This search varies the pressure for AlAg (Cmmm) until its lattice parameter b comes within 0.01 Å of 4.83 Å. Each run uses PBEsol in VASP 6.6.1. Runs are possible only at 0, 2.5, 5 and 10 GPa.

We start at 0 GPa and get 5.02 Å. Because pressure usually shortens the lattice parameters, a value that is too high calls for a step toward 2.5 GPa. That run yields 4.97 Å.

A straight line through the last two runs reaches the target near 9.5 GPa. The nearest available setting is 10 GPa, which gives 4.83 Å. This meets the target of 4.83 Å within the tolerance, and the search stops.